Volume per atom of InCuAu2Sn4 (Pmn2_1) against pressure, aiming for a target value

Aim: find the pressure at which InCuAu2Sn4 (Pmn2_1) has a volume per atom of 22.748 Å³, within 0.020 Å³. The runs use PET-MAD-S 1.6 in UPET. Runs can only be done at 0, 0.5, 1 and 1.5 GPa. Nothing in between is available.

A first calculation at 0.5 GPa comes out at 23.064 Å³. Because pressure lowers the volume per atom, and the current value is too high, 1.5 GPa is the setting to try next. It gives 22.745 Å³.

Inside the tolerance, so no further runs are needed. Two runs in all. Between the runs, an interpolation puts the exact value of 22.748 Å³ at about 1.491 GPa.